Adjustment of the volume per atom of GeSn2Se6 (C2/m) through the biaxial strain in the (001) plane

The question addressed here is which biaxial strain in the (001) plane yields a volume per atom of 25.331 Å³ for GeSn2Se6 (C2/m), within 0.070 Å³. It is answered by PBE+D3(BJ) calculations in VASP 6.6.1. Only the settings -2.4, -1.2, 0, +1.2 and +2.4 % could be sampled in the runs.

The first calculation, at -2.4 %, gives 23.882 Å³. Because stretching a crystal usually gives it more volume, and the current value is too low, the search was moved to 0 %. There, 24.608 Å³ was obtained.

The last two runs define a straight line that meets the target near +2.4 %. The closest setting that can be used is +2.4 %, which gives 25.330 Å³. Since the deviation from 25.331 Å³ is within the tolerance, this setting was accepted and the search was terminated after three runs.